# Search over biaxial strain in the (0001) plane for a chosen density of GaIn3Se4 (P3m1)

Calculations with PET-OMat-S+D3(BJ) in UPET were used to find at which biaxial strain in the (0001) plane the density of GaIn3Se4 (P3m1) came to 5.53 g/cm³, within 0.01 g/cm³. At no setting other than -3, -2, -1 and 0 % was a run possible.

The run at 0 % came first and gave 5.37 g/cm³. It was known that stretching a crystal usually lowers its density. As the value was too low, -1 % was chosen next, and it gave 5.45 g/cm³. A linear estimate from the last two runs gave about -2.0 %, and the calculation was therefore made at -2 %, the nearest setting, yielding 5.53 g/cm³. The target of 5.53 g/cm³ was thereby met within the tolerance, and the search ended after three runs.